We now use tblite 0.8.0 and GFN1-xTB to find out at what biaxial strain in the (010) plane the volume per atom of W3MoS8 (Pmm2) comes to 16.932 Å³, allowing a tolerance of 0.030 Å³. You cannot pick any setting you like, though. A run can be carried out at -1.5, -1, -0.5 and 0 % only.

A first run at 0 % returns 17.159 Å³.

With the value currently too high, we can use the fact that stretching a crystal usually gives it more volume. This points us to −1 %, which gives 16.873 Å³.

The target lies between the results at −1 % and 0 %, so we try −0.5 %, which lies between them. It gives 17.016 Å³.

The settings −1 % and −0.5 % are neighbours, and the target of 16.932 Å³ lies between their results, but neither result is within the tolerance. The closest is −1 %, with 16.873 Å³. A straight line between the two results would reach the target at about −0.79 %.